**The band gap across crystals that contain aluminium and how to locate a target value**

Among 10 crystals that contain aluminium, we look for a band gap of 7.5 eV, within 0.1 eV. The band gap of each candidate is calculated in turn, with PBEsol in Quantum ESPRESSO. The crystal structures were relaxed beforehand with a different method, PBE. To guide the search we use the mean atomic mass, already known for each candidate and listed below.

| candidate | structure | mean atomic mass (u) |
|---|---|---|
| Al4NiRhIr2 | P4mm | 81.7 |
| Sc4Al2GaInO12 | R3 | 30.5 |
| SrTiAl2O6 | R32 | 28.5 |
| SrZrAl2O6 | R32 | 32.9 |
| Al4CuRu | I422 | 45.4 |
| AlF3 | R-3c | 21.0 |
| Al4CuPd | P4/mmm | 46.3 |
| ScAl2GaN4 | P4mm | 28.1 |
| ZrAlSiC | R3m | 39.6 |
| AlInP2 | R3m | 50.9 |

Among crystals that contain aluminium, a higher mean atomic mass has mostly gone with a smaller band gap in earlier results. This tells us where to look first. The first candidate is Sc4Al2GaInO12, and its band gap comes out as 3.6 eV. To bring the result up, we pick a crystal with a lower mean atomic mass, namely AlF3 at 21.0 u. The calculation gives 7.5 eV. So this crystal fits the target within the tolerance, and we stop here.